**How the strain along [001] under uniaxial stress controls the mean nearest-neighbour distance of Al3InAs4 (Cm)**

The task is to find the strain along [001] under uniaxial stress at which Al3InAs4 (Cm) has a mean nearest-neighbour distance of 2.4762 Å, to within 0.0007 Å, using calculations with PBEsol in GPAW. For this task, the runs have been set up at -2, -1, 0, +1 and +2 % and at no other settings.

We begin with a run at 0 %, which gives 2.4727 Å. Our current result is too low, and we know that stretching a crystal usually moves its atoms apart. This tells us which side of the range to search, and the next run, with +1 %, gives 2.4761 Å. The result is within the accepted tolerance, so we can stop.